At what biaxial strain in the (001) plane does the mean nearest-neighbour distance of Mg2ZnHgTe3S (Pmm2) come to 2.598 Å? A result within 0.001 Å is accepted, and each run is made with r2SCAN in VASP 6.6.1. Calculations can be carried out at the following settings only: -1, -0.5, 0, +0.5 and +1 %.

A first run is made at −1 %, and a value of 2.590 Å is obtained.

It is known that stretching a crystal usually moves its atoms apart. With the current value too low, the setting is therefore moved to 0 %, and 2.595 Å is obtained.

A straight-line estimate from the last two runs gives approximately +0.60 %. The nearest possible setting, +0.5 %, is taken, and a value of 2.598 Å results.

The target of 2.598 Å is thus met within the tolerance, and the search is complete after three runs.